The mean nearest-neighbour distance of KSbSe2 (P2/c) should reach 2.768 Å within 0.001 Å. The biaxial strain in the (100) plane is varied to find the point. Method: PBE, program: VASP. The available settings are -4.5, -3, -1.5 and 0 %. No others can be run.

At -4.5 %, the first calculation gives 2.751 Å.

Stretching a crystal usually moves its atoms apart. The value so far is too low. So -1.5 % is tried next. It gives 2.768 Å. This is within the tolerance. The search ends here.